A target mean nearest-neighbour distance among crystals of space group Pmm2 that contain oxygen

The task is to find, among 8 crystals of space group Pmm2 that contain oxygen, one with a mean nearest-neighbour distance of 2.007 Å, give or take 0.010 Å. Each candidate is calculated in turn with PBE in VASP.

Before any calculation, the mean atomic mass of every candidate is at hand:

| candidate | mean atomic mass (u) |
|---|---|
| ScTaSn2O6 | 55.9 |
| KTi2BiO6 | 44.0 |
| KZr2BiO6 | 52.7 |
| KHf2BiO6 | 70.1 |
| LiAlPb2O6 | 54.4 |
| LiInTeO | 66.3 |
| Ba2SrZr3O9 | 52.0 |
| Zr3SiO8 | 35.8 |

Earlier results for crystals of space group Pmm2 that contain oxygen show a pattern. Those with a higher mean atomic mass mostly have a larger mean nearest-neighbour distance. That helps steer the search. We start with Ba2SrZr3O9. The calculation gives 2.257 Å. The result is too high. The next pick is Zr3SiO8, with a lower mean atomic mass of 35.8 u. It returns 1.909 Å. Following a straight line through the last two points leads to a mean atomic mass of about 40.4 u. Among the remaining crystals, KTi2BiO6 is closest, at 44.0 u. It yields 1.999 Å. This crystal is the one the search was looking for.